## Tuning the minimum direct gap of ZnO (wurtzite) by biaxial strain in the (11-20) plane

The minimum direct gap of ZnO (wurtzite) should reach 0.661 eV within 0.006 eV. The biaxial strain in the (11-20) plane is varied to find the point. Method: PBE, program: VASP. The available settings are -1, 0, +1 and +2 %. No others can be run.

First setting 0 %. The value comes out as 0.717 eV. The value lies above the target. A second run at +2 % should show the direction. It gives 0.606 eV. By a straight line through the last two results, the target lies near +1.0 %. +1 % is the closest setting available. It yields 0.663 eV. The target was 0.661 eV. This result is within the tolerance. No further runs are needed.